## The share of Si replaced by Sn at which Si2GeN4 (R3m) reaches a given density

To find the share of Si replaced by Sn at which Si2GeN4 (R3m) has a density of 6.5 g/cm³ (within 0.1 g/cm³), calculations were run with PET-OMat-S using UPET. Calculations exist at 0, 25, 50, 75 and 100 %. Settings in between were not run.

At 50 %, the first calculation gives 6.1 g/cm³. This is too low. With one run it is not yet clear which way to go, so a second run is made at 100 %. It gives 6.9 g/cm³. A linear estimate from the last two runs gives about 75 %. The next run is therefore at 75 %, the nearest available setting, and the result is 6.5 g/cm³. The target is met at 75 %, with a result of 6.5 g/cm³. This took three runs.